Pressure needed for a chosen bulk modulus in Pd (fcc)

The aim here is to find the pressure at which Pd (fcc) has a bulk modulus of 248.3 GPa, to within 2.0 GPa. The runs were done with PBEsol in Quantum ESPRESSO 7.5. Calculations are available only at the following settings: 0, 2, 4, 6 and 8 GPa.

Starting from 4 GPa, the first result is 226.2 GPa. This falls short of the target, but a single run cannot tell which way to go. A second run at 0 GPa gives 204.7 GPa. From the last two runs, a linear estimate places the target at about 8.1 GPa. At 8 GPa, the closest available setting, the result is 247.3 GPa. The search is finished: the result lies within the tolerance, reached in three runs.